For Ba2HfTiO6 (P4/mmm), the pressure is to be found at which the minimum direct gap comes to 2.489 eV, with a tolerance of 0.009 eV. The runs are done with PBE in GPAW. Only the settings 0, 3, 6, 9 and 12 GPa can be used for the runs.

At 0 GPa, a value of 2.373 eV is found in the first run. Too low a value was returned by the first run, made at an extreme setting. This left settings on a single side, of which 6 GPa was taken next. It gave 2.471 eV. The search is continued in the same direction, to 9 GPa. This gives 2.514 eV. A setting that meets the tolerance was not found. The results at 6 GPa and 9 GPa, which are neighbours among the available settings, lie on either side of 2.489 eV, and the one at 6 GPa is closest, with 2.471 eV. By linear interpolation, 2.489 eV would be reached at about 7.3 GPa.